## Adjustment of pressure to set the phonon-limited resistivity at 300 K of ReB2 (P6_3/mmc)

At which pressure does the phonon-limited resistivity at 300 K of ReB2 (P6_3/mmc) come to 5.7 μΩ cm, within 0.1 μΩ cm? Runs with r2SCAN in the unnamed plane-wave code were made to find out. The set of settings was fixed in advance at 0, 4, 8, 12 and 16 GPa, so runs could be made at these values only.

At 8 GPa, the first run gave 5.5 μΩ cm. The result fell short of the target, but a single run gave no direction. A second run at 4 GPa gave 5.8 μΩ cm. That met the target of 5.7 μΩ cm within the tolerance, so the search stopped. The runs, interpolated, placed an exact 5.7 μΩ cm near 5.33 GPa.